Searching crystals that contain indium for a crystal with a wanted mean nearest-neighbour distance

We search 13 crystals that contain indium for one with a mean nearest-neighbour distance of 2.580 Å (to within 0.030 Å), calculating candidates one by one with PBEsol in the unnamed code. For all candidates, the mean atomic mass is known in advance:

| candidate | mean atomic mass (u) |
|---|---|
| In4CuAg (Cmme) | 105 |
| AlGa3In2N6 (P31m) | 46 |
| GaInTe2 (I4cm) | 110 |
| Al2GaInSb2AsP (Cm) | 73 |
| InAu2Bi (P-6m2) | 179 |
| Li2TmIn (Heusler) | 74 |
| AlInBP3 (Cm) | 41 |
| Ga2In4As3P3 (P3m1) | 76 |
| AlInAs2 (Pmc2_1) | 73 |
| Ga4In4Bi3SbAs4 (R3m) | 112 |
| In2O (Pn-3m) | 82 |
| InAg (P-3m1) | 111 |
| In4BSb3As2 (R3m) | 99 |

We are guided by a trend from earlier results for crystals that contain indium: a higher mean atomic mass mostly comes with a larger mean nearest-neighbour distance. In2O comes first, and its mean nearest-neighbour distance is 2.176 Å. The result is below the target. Next is Ga4In4Bi3SbAs4, with a higher mean atomic mass of 112 u, giving 2.565 Å. This crystal is the one we were looking for, and the search ends here after two runs.